Using the share of Ba replaced by Sr to reach a target longitudinal speed of sound for BaLiP (P6_3/mmc)

In this example, the question is at which share of Ba replaced by Sr the longitudinal speed of sound of BaLiP (P6_3/mmc) reaches 5.02 km/s, within 0.05 km/s. To answer it, we run calculations with PET-OMAD-S in UPET 0.3.1. Keep in mind that runs can only be done at the following settings: 0, 25, 50, 75 and 100 %.

As a first run, we take 100 %. This gives 5.33 km/s.

At this point the search has one direction open: the first run used an end setting and its value was too high. So 50 % is next, and it gives 4.78 km/s.

Next, we draw a straight line through the last two points. It meets the target near 72 %, so we run at 75 %, the closest setting, and get 5.02 km/s.

Since this lies within the tolerance, no further runs are needed.